## Finding a crystal with a given volume per atom among crystals that contain antimony

We are looking for a volume per atom of 18.4 Å³, within 0.7 Å³, among 15 crystals that contain antimony. The volume per atom is calculated for one crystal at a time, with PBEsol in VASP 6.6.1.

For every candidate the mean atomic mass is already known. Here it is:

```
candidate,structure,mean atomic mass (u)
AgAu2Sb,P-6m2,155.89
Li2SbAsO6,R3,30.66
B3SbAsP,P3m1,43.35
Sn3Sb2,P-3m1,119.93
Sb2PS2,C2/m,67.72
InPd2Sb,Pmn2_1,112.36
PtSb2,Pa-3,146.20
In6Sb5N,P31m,109.31
Al4GaSb5,Cm,78.65
In2AuSb2,P2/c,134.03
GaIn2SbAsP,Pc,87.84
Cu2AuSbO4,P2/m,63.73
Ga6Sb3AsP2,Pmm2,76.71
Mo2SbS2,P2_1/m,75.56
Mg4AgAu3Sb4,P-43m,106.92
```

This trend holds for crystals that contain antimony in earlier results: a higher mean atomic mass mostly comes with a larger volume per atom. It helps us decide which candidate to try.

1. Our first calculation is for Cu2AuSbO4, and it gives a volume per atom of 13.1 Å³.
2. Being below the target, the result points to a higher mean atomic mass. For GaIn2SbAsP (mean atomic mass 87.84 u), the calculation gave 27.4 Å³.
3. From the last two results, a straight line points to a mean atomic mass of about 72.67 u. Among those left, Mo2SbS2 is closest with 75.56 u. The calculation gives 18.5 Å³.

This crystal meets the target, and we have found it after three runs.